Matching a wanted Fermi velocity within crystals that contain molybdenum

Among 16 crystals that contain molybdenum, we look for a Fermi velocity of 4.18 ×10⁵ m/s within 0.20 ×10⁵ m/s, calculating one candidate after another with PW91 in FLEUR MaX-R8.1. Before these calculations, all structures were relaxed with a different method, PBE.

The following table gives the known mean atomic mass for all candidates.

<table>
<tr><th>candidate</th><th>structure</th><th>mean atomic mass (u)</th></tr>
<tr><td>TaMo</td><td>Cmmm</td><td>138.45</td></tr>
<tr><td>RuMo</td><td>WC type</td><td>98.51</td></tr>
<tr><td>FeNi2Mo</td><td>P4/mmm</td><td>67.30</td></tr>
<tr><td>MoSiC2</td><td>P-4m2</td><td>37.01</td></tr>
<tr><td>MoN</td><td>WC type</td><td>54.98</td></tr>
<tr><td>TaMo2</td><td>I4/mmm</td><td>124.28</td></tr>
<tr><td>NbMo2</td><td>I4/mmm</td><td>94.94</td></tr>
<tr><td>NbMo</td><td>Cmmm</td><td>94.43</td></tr>
<tr><td>NbMo3</td><td>Cmmm</td><td>95.19</td></tr>
<tr><td>TaMoN2</td><td>Pmm2</td><td>76.23</td></tr>
<tr><td>WMo3</td><td>Cmmm</td><td>117.92</td></tr>
<tr><td>TaMo3</td><td>Cmmm</td><td>117.20</td></tr>
<tr><td>TiMoSe2</td><td>P-3m1</td><td>75.44</td></tr>
<tr><td>NbMo2</td><td>Fmmm</td><td>94.94</td></tr>
<tr><td>TaMoN2</td><td>Imm2</td><td>76.23</td></tr>
<tr><td>TiMo3</td><td>Cmmm</td><td>83.93</td></tr>
</table>

Earlier results for crystals that contain molybdenum show that those with a higher mean atomic mass mostly have a higher Fermi velocity. This guides the choice of candidates.

Starting with TiMoSe2, we obtain 3.49 ×10⁵ m/s. The result falls short of the target. We move to a higher mean atomic mass and take NbMo (94.43 u), which yields 7.88 ×10⁵ m/s. The result exceeds the target. We move to a lower mean atomic mass and take TaMoN2 (Pmm2) (76.23 u), which yields 4.32 ×10⁵ m/s. That meets the target of 4.18 ×10⁵ m/s within the tolerance. The search ends here, after three runs.